Finding the right pressure for a chosen density in Zr2Mo3Sn2C3 (P3m1)

At which pressure does the density of Zr2Mo3Sn2C3 (P3m1) reach 7.06 g/cm³, give or take 0.03 g/cm³? Calculations with PBE in GPAW can answer that. Runs are possible at 0, 3, 6 and 12 GPa, and at no other settings.

The first run, at 0 GPa, gives 6.81 g/cm³. With the current value too low, we can use a simple physical fact. Pressure raises the density. Following this, the search moves to 6 GPa and obtains 7.12 g/cm³. The target lies between the results at 0 GPa and 6 GPa, so the next run is at 3 GPa, in between. It gives 6.97 g/cm³. No setting hits the target. The target of 7.06 g/cm³ lies between the results for 3 GPa and 6 GPa, two neighbouring settings, yet neither comes within the tolerance. The closest is 6 GPa, at 7.12 g/cm³. A straight line between the two results would reach the target at about 4.8 GPa.

For reference, here are all the runs, in the order they were carried out.

| pressure (GPa) | density (g/cm³) |
|---|---|
| 0 | 6.81 |
| 6 | 7.12 |
| 3 | 6.97 |